I wanted to find the strain along [0001] under uniaxial stress at which InAlN2 (P3m1) had a density of 5.352 g/cm³, to within 0.006 g/cm³, and ran PET-OMat-S calculations in UPET to find it. Only the settings -1.5, 0, +1.5 and +3 % were available for runs, so I could not check anything in between.

At 0 %, the first result was 5.315 g/cm³. The result so far was too low, and stretching a crystal usually lowers its density. That pointed to -1.5 % as the next setting, which gave 5.352 g/cm³. With that run inside the tolerance, the search was complete after two runs.